### Finding the shear strain between [001] and [100] at which Al3AsP2 (Pmm2) reaches a target band gap

The aim of this search is to find the shear strain between [001] and [100] at which the band gap of Al3AsP2 (Pmm2) reaches 1.166 eV, within 0.004 eV. Each setting is checked by a calculation with LDA in Quantum ESPRESSO. Before these calculations, the crystal structures had been relaxed with a different method, PBE. Calculations are limited to a fixed set of settings, namely 0, +1.2, +2.4 and +3.6 %.

At 0 %, the starting point, the result is 1.179 eV. With the starting setting at the edge of what is available and its result above the target, the search can only proceed in one direction. It moves to +2.4 %, where the calculation returns 1.123 eV.

With the target enclosed by the runs at 0 % and +2.4 %, a setting in between, +1.2 %, is chosen next. It gives 1.169 eV. Since the result falls inside the tolerance, the search is complete after three runs. Interpolation between the runs gives about +1.28 % as the setting for exactly 1.166 eV.